Finding the strain along [1-100] under uniaxial stress that sets the volume per atom of YAlO3 (P6_3/mmc)

For YAlO3 (P6_3/mmc), the volume per atom should be 11.821 Å³, within 0.005 Å³. Which strain along [1-100] under uniaxial stress gives this? MACE-MPA-0+D3(BJ) calculations in MACE are used to find out. The choice of setting is limited to -2.4, -1.6, -0.8 and 0 %.

First run: 0 %. Result: 11.854 Å³. The current value is too high. Physics tells us that stretching a crystal usually gives it more volume. This points to -1.6 %, which gives 11.788 Å³. From the last two runs, a straight line puts the target at about -0.80 %. The nearest setting is -0.8 %. There we get 11.821 Å³. This meets the target 11.821 Å³. No further runs are needed.